## Reaching a target change in volume per atom in ScAlN2 (P3m1) by varying the pressure

The question: at which pressure does the change in volume per atom of ScAlN2 (P3m1) reach -13.28 %, within 0.50 %? Calculations with r2SCAN in the unnamed plane-wave code answer it. Runs are available only at 5, 10, 15 and 20 GPa.

The search starts at 15 GPa, which gives -11.59 %. Too high so far. We cannot yet tell which way to move. The second run, at 10 GPa, yields -9.71 %.

Fitting a straight line to the last two runs gives about 19.5 GPa. So the next run is at 20 GPa. It gives -13.30 %. So 20 GPa is the answer: it gives -13.30 %. The search used three runs.

All runs so far are collected below in the order in which they were carried out.

| pressure (GPa) | change in volume (%) |
|---|---|
| 15 | -11.59 |
| 10 | -9.71 |
| 20 | -13.30 |